Crystals of the CsCl type: search for a prescribed electron mean free path at 300 K

Among 14 crystals of the CsCl type, which one has an electron mean free path at 300 K of 15.16 nm, to within 1.00 nm? Candidates are calculated one after the other with r2SCAN in the unnamed plane-wave code.

The table below lists the previously calculated Fermi velocity for each of the candidates.

```
candidate  mean Fermi velocity (×10⁵ m/s)
TaNb                                 5.56
LiPd                                 8.30
VW                                   5.78
CaCd                                 7.88
NaSr                                 6.68
NbW                                  7.95
LuAg                                 6.54
CaLi                                 6.15
LiZr                                 3.33
AlPd                                10.33
ScAl                                 5.03
ScRu                                 5.91
TaW                                  6.95
LiLu                                 3.75
```

The selection of candidates is guided by earlier results for crystals of the CsCl type, in which a higher Fermi velocity mostly goes with a longer electron mean free path at 300 K. Starting with ScAl, the result obtained is 13.56 nm. The value lies below the target. The search therefore moves to TaNb, whose Fermi velocity of 5.56 ×10⁵ m/s is higher, and obtains 2.85 nm. Contrary to expectation, the result for TaNb is further from the target. The Fermi velocity alone does not account for the behaviour, and the search continues. As the result is too low, a candidate with a higher Fermi velocity is taken next. For CaCd (7.88 ×10⁵ m/s), the calculation gives 10.05 nm. Fitting a straight line to the last two points gives a Fermi velocity of roughly 9.53 ×10⁵ m/s for the target. Among the candidates left, AlPd, with 10.33 ×10⁵ m/s, is closest. Its result is 14.52 nm. This crystal meets the criterion, and no further candidates need to be examined.